**Which of the crystals that contain germanium has the Debye temperature we want**

You wanted to know which of the 11 crystals that contain germanium has a Debye temperature of 412.78 K, within 10.00 K. Since the Debye temperature has to be calculated for one candidate at a time, I ran them one after another with SevenNet-l3i5+D3(BJ) in SevenNet 0.13.0. For each candidate, the volume per atom is known from earlier calculations. Here they are:

```
candidate    structure  volume per atom (Å³)
Mg2GeSnO6           Cc                  12.9
Zr2SiGeO8        I-4m2                  11.6
Na2GeO2     P2_12_12_1                  14.6
TiGe2O6             C2                  15.1
Zr2NiPtGe2       P-4m2                  18.1
Mg2TiGeO6           R3                  10.1
HfGeO4            Cmmm                  11.1
Si2GePbO8           C2                  14.9
Ti2NiPtGe2       P-4m2                  15.9
Zn4SiGeO8          I-4                  12.0
Ti2GeO6             C2                  16.5
```

Among crystals that contain germanium, a larger volume per atom has mostly gone with a lower Debye temperature in earlier results, which helped decide which candidate to try. The search began with Ti2GeO6, at 262.87 K. This was too low, which called for a smaller volume per atom. I chose Na2GeO2 at 14.6 Å³, and the result was 388.80 K. Being too low, the result pointed to a crystal with a smaller volume per atom. That was Mg2GeSnO6, at 12.9 Å³, with a result of 414.18 K. This is therefore the crystal the search was meant to find, reached after three runs.